At which biaxial strain in the (11-20) plane does the density of Ge (R-3) come to 5.987 g/cm³, within 0.009 g/cm³? We answer this with PBEsol calculations in GPAW 26.7.0. At present, runs can be done only at -2.25, -1.5, -0.75 and 0 %.

Run 1 at 0 % gives 5.859 g/cm³.

So far the result is too low, and stretching a crystal usually lowers its density. The search therefore moves to -1.5 %, giving 5.982 g/cm³. This is close enough to the target, and the search ends after two runs.